## On the pressure required for a given change in volume per atom of Al2GaAs2P (P3m1)

The question is at which pressure the change in volume per atom of Al2GaAs2P (P3m1) reaches -3.53 %, within 0.20 %. I approached it with PBEsol calculations in VASP. The available settings are limited to 1.5, 3, 4.5 and 6 GPa, so the answer has to be taken from among these.

At 1.5 GPa, the calculation gives -1.87 %. An extreme setting was used first, and the value it produced is too high. The remaining options are all on one side, so the next run is at 3 GPa, with the result -3.57 %. This agrees with -3.53 % within the tolerance, so no further runs are needed. By interpolating the calculated results, the setting for exactly -3.53 % comes out at approximately 2.96 GPa.